At what pressure does the mean nearest-neighbour distance of Mg2ZnSnO4 (I4mm) reach 2.065 Å, to within 0.001 Å? This question is addressed here by calculations with PET-OMat-S+D3(BJ) in UPET. The set of settings at which calculations were possible is limited to 0, 2, 4 and 6 GPa.

The starting point is 4 GPa, for which the calculation returns 2.072 Å. The search has so far produced a value that is too high. As pressure usually brings the atoms closer together, the next run is made at 6 GPa, which returns 2.066 Å. This lies within the tolerance around the target of 2.065 Å, and the search ends after two runs.